The target is an electron affinity of 5.097 eV for HfS2 (single layer), with a tolerance of 0.004 eV. We vary the strain along a shortest lattice vector under uniaxial stress and compute each setting with PBE in GPAW. Runs are possible only at -2, -1, 0, +1 and +2 %, and the search therefore stays within this set.

Starting at +2 %, we find 5.081 eV.
With the first setting at the edge of the range and its value too low, the search has only one direction to go. It proceeds to 0 %, which gives 5.111 eV.
The last two runs define a line that meets the target at roughly +0.9 %. We take the nearest setting, +1 %, and get 5.096 eV.
The result meets the target of 5.097 eV within the tolerance, so the search stops here.